The target is a minimum direct gap of 1.189 eV for Mo2Te3Se (P3m1), with a tolerance of 0.006 eV. The setting varied is the biaxial strain in the (0001) plane. Each run uses G0W0@PBE in VASP. All calculations start from structures that rev-vdW-DF2 had already relaxed. Runs were possible only at the settings -1, -0.5, 0 and +0.5 %.

A first calculation at 0 % returns 1.103 eV. The value is too low. A single run cannot show the trend, so we also run at +0.5 %. That gives 1.065 eV. Fitting a straight line to the last two runs points to about -1.13 %. We take -1 % as the nearest option. The result is 1.188 eV. The result falls within the tolerance. In total, the search took three runs.